We searched for the biaxial strain in the (001) plane at which the volume per atom of Si3Ge4Sn3 (Cm) equals 24.684 Å³ to within 0.040 Å³. All runs used GFN1-xTB as implemented in tblite. Runs can be performed at -3, -2, -1 and 0 %, and at no other setting.

At -2 %, the first calculation gave 24.909 Å³. So far the result is too high. It is known that stretching a crystal usually gives it more volume. The search therefore moves to -3 %. There the value is 24.681 Å³. This lies within the tolerance of the target value. No further runs are needed. Between the runs, the value of 24.684 Å³ would be reached at roughly -2.99 %.